For GaAs (zinc blende), the question was at which share of Ga replaced by In its bulk modulus would equal 50.65 GPa, to within 0.40 GPa. Runs with PET-OMat-S in UPET 0.3.1 were made to answer it. Runs could be performed only at 0, 25, 50, 75 and 100 %.

The first value obtained, at 100 %, was 48.98 GPa. At the outermost setting the value was too low. This left the settings on one side only, and of these 50 % was taken next. It gave 51.80 GPa. A linear estimate from the last two runs put the target at about 70 %, so the next run was made at the nearest available setting, 75 %. It gave 50.73 GPa. The search was therefore finished, having reached 50.65 GPa within the tolerance.